Adjustment of share of Zn replaced by Cd to reach a target density in MgZn2O3 (P3m1)

The search concerns MgZn2O3 (P3m1) and asks which share of Zn replaced by Cd brings its density to 4.732 g/cm³, within 0.040 g/cm³. The answer is obtained from PBEsol calculations in the unnamed plane-wave code. Calculations are available only at 0, 25, 50, 75 and 100 %.

The first run, at 100 %, gives 5.612 g/cm³. A value that is too high at the very edge of the range leaves only one direction open. Accordingly, 75 % is tried next, with a result of 5.464 g/cm³.

The direction of the last step was correct, but its size was not sufficient. A run further on, at 50 %, yields 5.269 g/cm³. The result approached the target without reaching it, so the search continues in the same direction. At 0 % the value is 4.760 g/cm³. This is within the tolerance of the target, and the search ends here.